The aim was to find the pressure at which the volume per atom of Ta3Ru2 (P4/mmm) reached 16.45 Å³, within 0.02 Å³. Calculations with SevenNet-l3i5 in SevenNet were used to answer this. The set of settings at which runs could be made was restricted to 0, 1.5, 3 and 4.5 GPa.

The search began at 0 GPa, which gave 16.49 Å³. The run left the value too high. As pressure lowers the volume per atom, the setting was moved to 1.5 GPa, and the result was 16.39 Å³. No available setting met the tolerance. Settings 0 GPa and 1.5 GPa were neighbours whose results bracketed the target of 16.45 Å³, yet both fell outside the tolerance. The closest result, 16.49 Å³, came from 0 GPa. Linear interpolation between them placed the target at about 0.6 GPa.